A mean nearest-neighbour distance of 2.6466 Å, within 0.0006 Å, is targeted for LiGa2Pd (Heusler) by varying the biaxial strain in the (001) plane. All runs were made in VASP with PBEsol. Apart from 0, +0.8, +1.6 and +2.4 %, no settings are accessible to the runs.

The initial run was done at +1.6 % and yields 2.6423 Å. The value so far is too low. Since stretching a crystal usually moves its atoms apart, the next run uses +2.4 %, which gives 2.6469 Å. The target of 2.6466 Å is thus met within tolerance, and the search stops here. If the runs are interpolated, exactly 2.6466 Å corresponds to about +2.348 %.